A value of the biaxial strain in the (0001) plane is sought for which Cu3TeSe2 (P3m1) has a mean nearest-neighbour distance of 2.4909 Å, within 0.0020 Å. The mean nearest-neighbour distance is calculated with PET-OMat-S using UPET. Only the settings 0, +1, +2 and +3 % can be used for runs.

A first calculation is made at 0 %, with the result 2.4590 Å. So far the value is too low. It is known that stretching a crystal usually moves its atoms apart, and the search is therefore moved to +2 %, where 2.4804 Å results.

From a straight line through the two latest points, the target is expected at about +3.0 %. A run at +3 %, the nearest possible setting, gives 2.4905 Å. Agreement with the target within the tolerance is reached, and the search is closed, three runs having been made.